Band gap of ZnS (zinc blende) as a function of share of Zn replaced by Hg

This memo describes a search for the share of Zn replaced by Hg at which ZnS (zinc blende) has a band gap of 0.64 eV, with a tolerance of 0.10 eV. The calculations use PBE in GPAW. The geometries were taken from an earlier relaxation with PBEsol. Calculations are available only at the following settings: 0, 25, 50 and 100 %.

The starting point is 0 %. The result there is 2.24 eV. The first run used the setting at one end of the available range, and its result was too high. Only settings on one side therefore remain, and the next run uses 50 %. It gives 0.61 eV.

The result agrees with the target of 0.64 eV within the tolerance, so no further runs are needed. For reference, interpolation between the runs gives about 49.1 % as the setting for exactly 0.64 eV.